From 11 crystals that contain nitrogen, a crystal is to be identified whose elastic constant C44 is 49.22 GPa, within 4.00 GPa. The elastic constant C44 is obtained one candidate at a time from SevenNet-0 calculations in SevenNet 0.13.0.

Earlier calculations provide the formation energy for every candidate, as shown below.

```
candidate,structure,formation energy (eV/atom)
ZrNb3N4,P-6m2,-1.18
YAlInN3,P3m1,-0.75
Al5AsP2N2,R3m,-0.60
TaNb5N6,P-6m2,-1.01
Cd2Co6CN,P4/mmm,0.00
TiV2CN2,P-6m2,-0.89
Ti6C5N,P-3m1,-1.08
Sc2AgGeN4,P-6m2,-0.61
YScAlN3,P3m1,-1.50
ScAlN2,P3m1,-1.49
Zr3Ge3N8,R-3m,-0.64
```

Among crystals that contain nitrogen, the elastic constant C44 has in earlier results mostly fallen as the formation energy rises, and the search is guided accordingly.

The search begins with YAlInN3. Its elastic constant C44 is calculated to be 82.70 GPa. The value is too high. Taking Al5AsP2N2 next, whose formation energy is -0.60 eV/atom and thus higher, gives 35.02 GPa. The last two results, joined by a straight line, point to a formation energy of about -0.64 eV/atom. The nearest candidate left is Zr3Ge3N8 (-0.64 eV/atom), which gives 69.44 GPa. Since the value is too high, a candidate with a higher formation energy is chosen, namely Sc2AgGeN4 (-0.61 eV/atom). The calculation gives 51.94 GPa. The result matches the target of 49.22 GPa within the tolerance, so this crystal is the one looked for, found after four runs.